The volume per atom of MgO (rock salt) as a function of the share of Mg replaced by Zn

The question is this. At which share of Mg replaced by Zn does the volume per atom of MgO (rock salt) reach 9.347 Å³, within 0.020 Å³? Calculations with PBEsol in the unnamed code will answer it. Runs are possible at 0, 25, 50, 75 and 100 %, and at no other setting.

The first setting is 75 %. It gives 9.623 Å³. The result lies too high. A single run cannot tell us the direction. A second run at 25 % gives 9.452 Å³.

This moved toward the target but stopped short. A run further along, at 0 %, gives 9.355 Å³. This is within the tolerance. No further run is needed.